To find which of 9 crystals of space group P2 reaches a band gap of 1.663 eV to within 0.200 eV, candidates were calculated in turn using WC as implemented in SIESTA 5.4.2. The atomic positions and cell shapes had been optimized beforehand with PBEsol.

Each candidate's mean atomic mass, which is known in advance, appears in the following table.

```
candidate	mean atomic mass (u)
HfTi2VO8	38
TiSiO4	23
SiGe3O8	31
WMoSi4	65
GeCO4	25
NbVIn2O8	42
SiCO4	17
TaNbIn2O8	53
NbIn2SbO8	48
```

In earlier results for crystals of space group P2, the band gap mostly falls as the mean atomic mass rises, and this relation guided which candidate came next.

A calculation for TiSiO4, the first candidate, yields 3.974 eV. Too high a value calls for a higher mean atomic mass, so HfTi2VO8, with 38 u, follows and gives 0.000 eV. From the last two results, a linear estimate points to a mean atomic mass of about 32 u. Among the crystals not yet calculated, SiGe3O8 lies nearest, at 31 u, and gives 2.343 eV. The search ended without a match. Taken together, the results and the rule that guided the search place the sought crystal at a mean atomic mass between 31 u and 38 u, yet none of the remaining candidates falls within that interval. The closest value obtained was that of SiGe3O8, at 2.343 eV.